Which of 9 crystals of space group I-42m has a volume per atom of 22.6 Å³, within 0.3 Å³? The volume per atom is calculated with PET-MAD-S 1.6 in UPET 0.3.1, one candidate at a time. Each candidate comes with its mean atomic mass, which is already known:

| candidate | mean atomic mass (u) |
|---|---|
| Cu2HgSiS4 | 61 |
| ZnCu2GeSe4 | 73 |
| Zn2AlAgSe4 | 73 |
| Si7Pb | 50 |
| Cu2HgSiTe4 | 108 |
| Cu2AgAsSe4 | 78 |
| NaCu2SbS4 | 50 |
| NaLiGa2Te4 | 85 |
| Cu2HgSiSe4 | 84 |

Among crystals of space group I-42m, a higher mean atomic mass mostly goes with a larger volume per atom, as earlier results show. The search uses this to pick candidates.

First comes NaCu2SbS4, whose volume per atom is 21.6 Å³. The value falls short of the target. A crystal with a higher mean atomic mass is next, Cu2HgSiS4 with 61 u, and it gives 19.2 Å³. The result for Cu2HgSiS4 moved away from the target, against the rule of thumb. So the mean atomic mass is not all that counts, and the search goes on. Since the value is too low, ZnCu2GeSe4 follows, its mean atomic mass being higher at 73 u. It yields 21.8 Å³. Linear estimate for the mean atomic mass: about 77 u. The nearest remaining candidate, Cu2AgAsSe4 at 78 u, gives 22.8 Å³. The match is within the tolerance, so the search over crystals is complete.